For ZrTa2C3 (P-3m1), we look for the strain along [0001] under uniaxial stress that gives a density of 11.600 g/cm³ within 0.007 g/cm³. The density is calculated with r2SCAN+SOC, using the unnamed code. Only the following settings can be used in a run: 0, +0.8, +1.6 and +2.4 %.

Run 1 is at +2.4 % and gives 11.456 g/cm³. The next run uses +1.6 % and gives 11.504 g/cm³. This choice follows from two facts: the value so far is too low, and stretching a crystal usually lowers its density. A linear estimate from the last two runs puts the target near 0.00 %. We use the closest available setting, 0 %. It gives 11.600 g/cm³. The result meets the target of 11.600 g/cm³ within the tolerance. The search stops here.

The runs described in this section appear in the table below, in the order in which they were carried out.

```
strain (%),density (g/cm³)
2.4,11.456
1.6,11.504
0,11.600
```